Target formation energy in crystals of space group P6/mmm that contain silicon

Which of 8 crystals of space group P6/mmm that contain silicon has a formation energy of -0.66 eV/atom, within 0.03 eV/atom? The formation energy is calculated with PBEsol in SIESTA 5.4.2, one candidate at a time.

The following table gives the known mean atomic mass of every candidate.

| candidate | mean atomic mass (u) |
|---|---|
| LaMg3Si2 | 44.67 |
| ZrNi6Si6 | 47.07 |
| WSi2 | 80.00 |
| BaSi2 | 64.50 |
| ZrCo6Si6 | 47.18 |
| LaAg3Si2 | 86.45 |
| LaZn3Si2 | 65.20 |
| LaIn3Si2 | 89.92 |

Among crystals of space group P6/mmm that contain silicon, a higher mean atomic mass has mostly gone with a higher formation energy in earlier results, and the search uses this as a guide. We start with BaSi2: -0.47 eV/atom. Since the value is above the target, the next candidate has a lower mean atomic mass: ZrCo6Si6 at 47.18 u, giving -0.69 eV/atom. This crystal fits the requirement within the tolerance, which completes the search after two runs.